We now seek, among 13 crystals of space group Cm, a crystal with a band gap of 0.28 eV, allowing 0.07 eV. The band gap is obtained with LDA in GPAW for one candidate after another. The geometry of each crystal comes from an earlier relaxation with PBEsol, which is a different method from the one used here. Before any calculation, we have the mean atomic mass of each candidate, as listed below.

| candidate | mean atomic mass (u) |
|---|---|
| AlGaInAs3 | 72.72 |
| AlGa2P3 | 43.23 |
| MnCdS2 | 57.87 |
| AlGaIn4As6 | 83.79 |
| ScGa4InN6 | 43.56 |
| Si4GeC | 32.83 |
| AlGa2N3 | 34.74 |
| ZnCd3Te4 | 114.13 |
| Ta2MoSi5Ge | 74.55 |
| AlGa2As3 | 65.20 |
| InSbTe2S | 104.77 |
| Hg2SeS | 128.05 |
| ZnCd5TeSe5 | 95.82 |

The choice is guided by what earlier results show for crystals of space group Cm: a higher mean atomic mass usually comes with a smaller band gap. The search starts with InSbTe2S. Its band gap is 0.00 eV. The result lies below the target. We therefore turn to a crystal with a lower mean atomic mass, namely ZnCd5TeSe5 (95.82 u), and obtain 0.28 eV. This crystal satisfies the search, which ends here after two runs.